The target is a minimum direct gap of 2.397 eV, with a tolerance of 0.060 eV. There are 11 crystals of space group R-3m to choose from. We calculate them one at a time, with PBE+D3(BJ) in VASP 6.6.1.

For each candidate, the volume per atom has been calculated before. These values are collected below.

| candidate | volume per atom (Å³) |
|---|---|
| InAgCl4 | 23.44 |
| PbI2 | 41.96 |
| CdPtF6 | 15.10 |
| InCuCl4 | 22.67 |
| BP | 11.48 |
| HgPbI4 | 38.76 |
| Si3Ge3N8 | 9.21 |
| CdPtH6 | 10.68 |
| ZnGa2S4 | 20.08 |
| HfNCl | 16.84 |
| InAuCl4 | 24.89 |

Here is a useful pattern from earlier results. Among crystals of space group R-3m, the minimum direct gap is mostly smaller when the volume per atom is larger. This guides the search.

The first candidate is PbI2. Its minimum direct gap comes out as 2.197 eV. This result is too low. So we pick a crystal with a smaller volume per atom. We choose InAuCl4, whose volume per atom is 24.89 Å³. It gives 1.645 eV. The result for InAuCl4 moved away from the target. This goes against the rule of thumb. So the volume per atom is not all that counts. We continue the search. Since the result was too low, CdPtF6 was chosen next for its smaller volume per atom of 15.10 Å³. A value of 2.386 eV was obtained. Here we have found the crystal we were looking for. No more candidates need checking.